## Which crystal to pick among crystals that contain arsenic for a target maximum zone-centre phonon frequency without LO shift

We looked for a crystal among 13 crystals that contain arsenic whose maximum zone-centre phonon frequency without LO shift is 239 cm⁻¹, within 30 cm⁻¹, calculating one candidate at a time using PET-OMat-S in UPET.

For each candidate the mean atomic mass is already known. It is listed here.

```
candidate          mean atomic mass (u)
AlGa5As6 (C222)                    68.8
Ta2NbAsO10 (Cm)                    49.3
ZrAs (P6_3/mmc)                    83.1
FeAs2 (Pnnm)                       68.6
In4AsP3 (Cm)                       78.4
Al6GaSb2As5 (R3m)                  60.7
Co4AsC2Cl (P-6m2)                  46.3
Al3As3N8 (Pm)                      29.8
MgSiAs2 (P3m1)                     50.6
ScAlIn2As4 (P3m1)                  75.2
Ni2AsI (R3m)                       79.8
GaNi2As (Pmc2_1)                   65.5
AlGa5As5N (Pm)                     63.7
```

For crystals that contain arsenic, previous calculations suggest a simple rule: where the mean atomic mass is higher, the maximum zone-centre phonon frequency without LO shift is mostly lower. The next candidate is picked accordingly.

1. Starting with Co4AsC2Cl, the calculated maximum zone-centre phonon frequency without LO shift is 530 cm⁻¹.
2. The result lies above the target. We therefore moved to a higher mean atomic mass and tried GaNi2As (65.5 u), which gives 273 cm⁻¹.
3. A straight-line estimate through the last two results lands at a mean atomic mass of about 68.0 u. Since FeAs2, at 68.6 u, is closest among the rest, it was run next and gave 310 cm⁻¹.
4. Here FeAs2 moved the result away from the target, against expectation from the rule of thumb. The mean atomic mass alone does not settle it, and we go on. Since the value is too high, the next candidate should have a higher mean atomic mass. That is ScAlIn2As4, at 75.2 u, and it yields 321 cm⁻¹.
5. With ScAlIn2As4 the value went the wrong way, contrary to the rule of thumb. Clearly the mean atomic mass does not decide everything, and the search goes on. Since the value is too high, the next candidate should have a higher mean atomic mass. That is In4AsP3, at 78.4 u, and it yields 311 cm⁻¹.
6. That is too high, so a crystal with a higher mean atomic mass comes next: ZrAs, with a mean atomic mass of 83.1 u. It gives 253 cm⁻¹.

That matches the target of 239 cm⁻¹, and the search ends with this crystal.